Task: find the biaxial strain in the (010) plane at which the mean nearest-neighbour distance of Al3GaInP5 (Imm2) reaches 2.3703 Å, within 0.0020 Å. Each run calculates the mean nearest-neighbour distance with PBEsol in VASP. The available settings are -2.4, -1.2, 0, +1.2 and +2.4 %. Runs at other settings are not possible.

A first run at 0 % yields 2.3857 Å.

So far the value is too high. Given that stretching a crystal usually moves its atoms apart, -1.2 % is run next and produces 2.3702 Å.

Result at -1.2 %: 2.3702 Å. This meets the target, and the search ends after two runs.

Interpolated setting for exactly 2.3703 Å: about -1.19 %.